Searching films that contain strontium for a target ionisation energy

Among 13 films that contain strontium, the crystal with an ionisation energy of 6.384 eV, within 0.100 eV, was searched for by calculating candidates individually with PBE in VASP. The crystal structures used in these calculations had previously been relaxed with PBEsol.

Values of band gap for each candidate, taken from earlier calculations, are listed below.

```
candidate          crystal structure                     film  band gap (eV)
SrAl2Si2(11-20)                P-3m1                    8.4 Å          0.434
SrMg2Bi2(11-20)                P-3m1                    9.6 Å          0.688
BaSrHf2O6(100)                 I-42m                    5.8 Å          3.491
Ba3Sr2S5(110)                      –  11 Å, Sr at the surface          1.652
SrMoSnO6(11-20)                 P312                   10.7 Å          1.590
SrPbTe2(110)                       –   9 Å, Pb at the surface          0.810
SrCaF4(110)                        –   8 Å, Ca at the surface          5.621
SrHfO3(100)                   I4/mcm                   11.4 Å          3.953
SrPbF4(110)                        –   8 Å, Pb at the surface          4.409
BaSr4O5(010)                    Immm                   10.4 Å          2.331
SrZnTe2(110)                       –   9 Å, Zn at the surface          0.197
BaSrF4(110)                        –   8 Å, Ba at the surface          5.337
SrCaAl4Si4(11-20)                  –   8 Å, Sr at the surface          0.267
```

The selection relied on a trend seen in earlier results for films that contain strontium, in which a larger band gap usually accompanies a higher ionisation energy.

The initial candidate was SrCaAl4Si4(11-20), whose ionisation energy came out at 3.421 eV. To raise the value, a candidate with a larger band gap was selected. BaSrF4(110), with 5.337 eV, gave 6.105 eV. With the result below the target, the search moved to SrCaF4(110), whose band gap is larger at 5.621 eV, and obtained 6.851 eV. The search was therefore concluded without a match. The results, taken together with the guiding rule, place the band gap of the sought crystal between 5.337 eV and 5.621 eV, whereas no remaining candidate lies in that interval. Of the crystals examined, BaSrF4(110) came nearest, with 6.105 eV.